Among 8 crystals of space group Pmm2, one with an effective electron mass of 0.696 mₑ within 0.020 mₑ is sought. Candidates are calculated one after another using PBEsol in the unnamed code.

Each candidate's band gap has been determined in earlier calculations. The values are as follows.

| candidate | band gap (eV) |
|---|---|
| MnCd3Se4 | 0.6 |
| BeCdSeS | 1.5 |
| MnCd3Te4 | 0.9 |
| BaZr2PbO6 | 3.4 |
| W3SeO12 | 0.7 |
| MnCd3S4 | 0.9 |
| SrCaAsI | 0.6 |
| BaZr2GeO6 | 3.1 |

Among crystals of space group Pmm2, a larger band gap has in earlier results mostly gone together with a larger effective electron mass, and the selection follows this relation.

MnCd3Te4 is taken first and gives 0.135 mₑ. The value lies below the target. The search therefore moves to BaZr2PbO6, with a larger band gap of 3.4 eV, and obtains 0.683 mₑ. This crystal thus meets the target of 0.696 mₑ within the tolerance and ends the search after two runs.